Finding a target minimum direct gap among crystals of space group P-4m2

Which of 12 crystals of space group P-4m2 has a minimum direct gap of 3.523 eV, within 0.070 eV? We calculate the minimum direct gap with PBE0 in PySCF 2.15.1, one candidate at a time. The geometries are those relaxed beforehand with PBE. The following list shows the mean atomic mass, known for all candidates.

| candidate | mean atomic mass (u) |
|---|---|
| GaInN2 | 53.1 |
| Al4BiSb3 | 85.3 |
| AlInAs2 | 72.9 |
| Al2SbP | 51.7 |
| InAlN2 | 42.5 |
| ScInN2 | 46.9 |
| GaInP2 | 61.6 |
| GaAlN2 | 31.2 |
| AlInP2 | 50.9 |
| Ga2SbP | 73.0 |
| Al2SbAs | 62.7 |
| Si3Sn | 50.7 |

Earlier results on crystals of space group P-4m2 guide the selection. Where the mean atomic mass is higher, the minimum direct gap is mostly smaller.

The first candidate is AlInAs2, with a minimum direct gap of 1.824 eV. The result stays under the target. The next candidate, ScInN2, has a lower mean atomic mass (46.9 u) and gives 3.475 eV. The value falls within the tolerance, which makes this the crystal the search looks for.